The aim was to find the pressure for which Si (Pm-3m) has a density of 3.021 g/cm³, to a tolerance of 0.010 g/cm³. Calculations were carried out with r2SCAN in GPAW 26.7.0. Runs are available at 0, 2.5, 5 and 10 GPa and at no other settings.

We began at 2.5 GPa, which yielded 2.958 g/cm³. The current result was too low, and given that pressure raises the density, the appropriate next setting was 5 GPa. This run returned 3.019 g/cm³. With this value inside the tolerance, the search was concluded.